### Finding the biaxial strain in the (10-10) plane at which PtIr (R-3m) reaches a target density

For PtIr (R-3m), we look for the biaxial strain in the (10-10) plane that brings the density to 22.98 g/cm³, within 0.05 g/cm³. The runs are done with LDA in GPAW. Runs can only be done at -1.5, 0, +1.5 and +3 %. Nothing in between is available.

A first run at 0 % gives a value of 22.62 g/cm³. The value so far is too low. Since stretching a crystal usually lowers its density, the next run moves to −1.5 %, which gives 22.97 g/cm³. The target of 22.98 g/cm³ is met within the tolerance, and the search finishes after two runs.